To identify which of 8 crystals of space group Pmm2 that contain carbon reaches a Debye temperature of 679.1 K within 3.0 K, the Debye temperature is calculated candidate by candidate with r2SCAN as implemented in the unnamed code.

For each candidate, the mean nearest-neighbour distance obtained in earlier calculations is given in the table below.

| candidate | mean nearest-neighbour distance (Å) |
|---|---|
| TaMoC2 | 2.215 |
| Si7C | 2.138 |
| RuW2MoC4 | 2.173 |
| TiWC2 | 2.173 |
| TaNbCN | 2.241 |
| VWC2 | 2.148 |
| TaW2MoC4 | 2.188 |
| VW2MoC4 | 2.171 |

Earlier results indicate that, within crystals of space group Pmm2 that contain carbon, the Debye temperature mostly falls as the mean nearest-neighbour distance rises: those with a larger mean nearest-neighbour distance have a lower Debye temperature. The search was directed on this basis.

1. The first crystal examined is TaNbCN, and its Debye temperature is 611.9 K.
2. The value is too low, and TaW2MoC4, having a smaller mean nearest-neighbour distance of 2.188 Å, is therefore examined. It gives 629.9 K.
3. The result lies below the target. Accordingly, VW2MoC4, whose mean nearest-neighbour distance of 2.171 Å is smaller, is calculated next and gives 678.6 K.

This crystal meets the target within the tolerance and is thus the one being looked for.